Calculations with PET-OMat-S in UPET determine which pressure brings the mean nearest-neighbour distance of Si5SnC6 (C2) to 1.915 Å, within 0.003 Å. Runs are possible only at the following settings: 0, 5, 10, 15 and 20 GPa.

A first calculation at 20 GPa gives 1.861 Å. So far the result is too low. It is known that pressure usually brings the atoms closer together. The next setting is therefore 10 GPa, and it yields 1.885 Å. By a linear estimate through the last two points, the target lies at about -2.5 GPa. The next run uses 0 GPa and yields 1.914 Å. The target is met at 0 GPa, with 1.914 Å, after three runs.